Using VASP 6.6.1 with PBEsol, we determined which biaxial strain in the (001) plane brings the in-plane stress of FeAs (Pnma) to -2.4 GPa, allowing a deviation of 0.5 GPa. Runs are available at -1.6, -0.8, +0.8 and +1.6 % and at no other settings.

A calculation at -1.6 % gives a value of -5.2 GPa. Given that more stretching needs more tensile stress, and that the value found so far is too low, the search continues at +0.8 %. The result there is 2.4 GPa. A linear estimate based on the last two points places the target near -0.72 %. We therefore ran at -0.8 %, the closest setting available, and obtained -2.6 GPa. This lies within the tolerance, and the search ends here.